# Exercise: setting the in-plane stress of SiC (P6_3mc) by changing the biaxial strain in the (0001) plane

The goal is to find the biaxial strain in the (0001) plane that brings the in-plane stress of SiC (P6_3mc) to 8.99 GPa, with a tolerance of 2.00 GPa. Each run is a PBE+D3(BJ) calculation in SIESTA 5.4.2. Keep in mind that runs exist for -3, -1.5, +1.5 and +3 % only.

The first run, at +3 %, gives 15.94 GPa. So far the value is too high. Since more stretching needs more tensile stress, the next run uses −1.5 %, which gives −9.47 GPa. Drawing a straight line through the last two results, we expect the target at about +1.8 %. We run at the closest available setting, +1.5 %, and get 8.55 GPa. With 8.55 GPa at +1.5 %, the target of 8.99 GPa is met after three runs.

To keep track, every run mentioned above is listed here in the order in which it was made.

| strain (%) | in-plane stress (GPa) |
|---|---|
| 3 | 15.94 |
| −1.5 | −9.47 |
| 1.5 | 8.55 |